Calculations with MACE-MPA-0+D3(BJ) in MACE 0.3.16 determine at which share of Sn replaced by Ti the mean nearest-neighbour distance of SnO2 (rutile) reaches 1.9684 Å, to within 0.0030 Å. The accessible settings are limited to 0, 25, 50, 75 and 100 %.

At 0 %, the first run yields 2.0743 Å. An extreme setting was tried first and returned a value above the target. The search continues on the one side left, with 50 %, which gives 1.9750 Å. The last step went the right way but not far enough. The next run, further on at 75 %, gives 1.9677 Å. That result meets the target of 1.9684 Å within the tolerance. The search stops after three runs.